**Searching crystals of two elements for a target band gap**

To find which of 9 crystals of two elements reaches a band gap of 2.835 eV within 0.080 eV, the candidates are calculated in turn with B3LYP in PySCF. The calculations start from structures that were relaxed earlier with LDA. For all candidates, the mean atomic mass is available before the search begins. The values are as follows.

| candidate | structure | mean atomic mass (u) |
|---|---|---|
| GaAs | wurtzite | 72.3 |
| GaP | wurtzite | 50.3 |
| GaN | wurtzite | 41.9 |
| SiGe | Pmma | 50.4 |
| HgSe | zinc blende | 139.8 |
| ZnSe | zinc blende | 72.2 |
| AlSb | zinc blende | 74.4 |
| GaSb | wurtzite | 95.7 |
| InSb | zinc blende | 118.3 |

Among crystals of two elements, a higher mean atomic mass has mostly gone with a smaller band gap in earlier results. This trend guides the choice of candidates. The search begins with AlSb, which gives 2.462 eV. Since the value is too low, a candidate with a lower mean atomic mass is chosen next. This is ZnSe, whose mean atomic mass is 72.2 u, and its result is 2.870 eV. This value matches 2.835 eV within the tolerance, so this crystal is the one that was looked for.